Calculations with PBE+D3(BJ) in the unnamed code seek the share of Te replaced by Se at which the volume per atom of Te (P3_121) equals 24.5 Å³, within 0.4 Å³. Runs can be made at 0, 8.3, 41.7, 75 and 100 % only.

A first calculation at 75 % yields 26.5 Å³. The result is too high. A second run at 8.3 % shows the direction. It gives 31.5 Å³.

The value moved away from the target. So 100 %, in the other direction, is tried next. It gives 24.5 Å³. This is within the tolerance, and the search ended.